The aim is to find the biaxial strain in the (001) plane at which HfSn3O8 (C2/m) has an effective hole mass of 1.75 mₑ, within 0.01 mₑ. The runs were made with PBE in CP2K 2026.2. Before these calculations, the structures were relaxed with PBEsol. Only the settings 0, +0.8, +1.6 and +2.4 % are available for runs.

Starting at 0 %, the calculation gives 1.65 mₑ. The search began at the edge of the available settings, where the result came out too low. This leaves one direction open, and the run with +0.8 % gives 1.66 mₑ. That step was in the right direction but too small, and the next run is at +1.6 %. It yields 1.70 mₑ. The last two results, joined by a straight line, reach the target at about +2.60 %. A run at +2.4 %, the nearest setting, gives 1.75 mₑ. The result lies within the tolerance, and the search stops here.

Below, the same runs are summarized in a single table, ordered as they were carried out.

```
strain (%)	hole mass (mₑ)
0	1.65
0.8	1.66
1.6	1.70
2.4	1.75
```